Among 9 crystals of four elements, we seek one whose effective electron mass is 0.118 mₑ within 0.020 mₑ, calculating candidates one by one with LAK in VASP. All structures had been relaxed beforehand at the r2SCAN+D3(BJ) level.

Previous calculations provide the minimum direct gap for all of the candidates. These values are given below.

```
candidate	structure	minimum direct gap (eV)
ScSbTe2Se	R3m	1.2
Al4TeSeS2	P3m1	2.0
Mo2TeSe2S	P2_1/m	1.4
WMoSeS3	P3m1	1.7
BiSbTe2Se	R3m	0.5
MgCd2SnO4	Amm2	0.9
ZrHfSnSe6	P3m1	1.5
Pt2Sn2SeS7	Cm	1.8
InSbTe2Se	R3m	0.6
```

For crystals of four elements, previous results indicate that the effective electron mass tends to be larger when the minimum direct gap is larger. This tendency informs which candidate is tried.

First in line is WMoSeS3, with a calculated effective electron mass of 0.582 mₑ. As the result exceeds the target, the next candidate should have a smaller minimum direct gap. BiSbTe2Se, with 0.5 eV, yields 0.119 mₑ. The result agrees with the target of 0.118 mₑ to within the tolerance, so this crystal is the one required.